Task: tune the biaxial strain in the (0001) plane until AgSbTeSe (P3m1) has a mean nearest-neighbour distance of 2.9637 Å, within 0.0020 Å. All runs are PBE in VASP. The available settings are limited to -2, -1, 0, +1 and +2 %, and the answer must be sought among these.

First run at 0 %: 2.9529 Å. The value so far is too low. Since stretching a crystal usually moves its atoms apart, the next run uses +2 %, which gives 2.9737 Å.

A straight line through the last two runs hits the target at about +1.0 %. The nearest available setting is +1 %, which gives 2.9630 Å. Close enough to 2.9637 Å, so we're done.